## Searching among crystals of space group C2/m that contain iridium for a given maximum zone-centre phonon frequency without LO shift

The question is which of 15 crystals of space group C2/m that contain iridium reaches a maximum zone-centre phonon frequency without LO shift of 209.1 cm⁻¹, within 20.0 cm⁻¹. We answer it by calculating one candidate after the other with PET-OMat-S in UPET. Before any calculation, we already know the mean atomic mass of each candidate, as listed below.

| candidate | mean atomic mass (u) |
|---|---|
| Co2PtIr | 126.3 |
| Al5Co2Ir3 | 82.9 |
| Co4Ir | 85.6 |
| NbV2IrO8 | 42.9 |
| NiIr7 | 175.5 |
| Co3IrSi8 | 49.5 |
| Li2IrO3 | 42.3 |
| TaIr5 | 190.3 |
| Sr3Ir2S7 | 72.6 |
| Al4Cu5Ir | 61.8 |
| Al3Rh2Ir | 79.8 |
| HfIrMo2O8 | 57.6 |
| Ir3RuSi8 | 75.2 |
| Zr4CoIr7 | 147.4 |
| HfIrRu2O8 | 58.4 |

Earlier results for crystals of space group C2/m that contain iridium show that those with a higher mean atomic mass mostly have a lower maximum zone-centre phonon frequency without LO shift. We use this to guide the choice.

The first candidate is Sr3Ir2S7, and its maximum zone-centre phonon frequency without LO shift comes out as 377.0 cm⁻¹. This is too high, so we turn to a crystal with a higher mean atomic mass: Co2PtIr, whose mean atomic mass is 126.3 u. It gives 237.2 cm⁻¹. A straight line through the last two results puts the target at a mean atomic mass of about 137.1 u. Among the crystals left, Zr4CoIr7 comes nearest, with 147.4 u, and it gives 270.4 cm⁻¹. The value for Zr4CoIr7 lies further from the target, which the rule of thumb did not predict. So the mean atomic mass is not all that matters, and we go on. Since we are above the target, we choose a crystal with a higher mean atomic mass. NiIr7, at 175.5 u, gives 207.1 cm⁻¹. NiIr7 meets the target with 207.1 cm⁻¹, close enough to 209.1 cm⁻¹, after four runs.